My aim was to find a crystal among 11 crystals of space group Pmm2 that contain molybdenum with a density of states near the Fermi level of 1.06 states/eV per atom, allowing a deviation of 0.04 states/eV per atom. Each candidate was calculated separately with PBEsol in VASP. For each candidate, the mean nearest-neighbour distance is known from earlier calculations, as shown in the following table.

| candidate | mean nearest-neighbour distance (Å) |
|---|---|
| Re3Mo | 2.75 |
| TiMoN2 | 2.13 |
| HfMoN2 | 2.20 |
| Pt2Ir2WMo3 | 2.72 |
| NbPt2Mo | 2.75 |
| NbAl4Ag2Mo | 2.74 |
| ZrMoN2 | 2.20 |
| PtRh2Mo | 2.67 |
| CrMoO6 | 1.72 |
| Ni2WMo | 2.58 |
| ZrV2MoSi4 | 2.56 |

My choice was guided by a trend in earlier results for crystals of space group Pmm2 that contain molybdenum: those with a larger mean nearest-neighbour distance mostly also have a higher density of states near the Fermi level.

For HfMoN2, the first candidate, I got a density of states near the Fermi level of 0.09 states/eV per atom.

Since the result was below the target, I moved to a larger mean nearest-neighbour distance and tried Re3Mo (2.75 Å), which gave 1.04 states/eV per atom.

That meets the target of 1.06 states/eV per atom within the tolerance, so this is the crystal I wanted, found after two runs.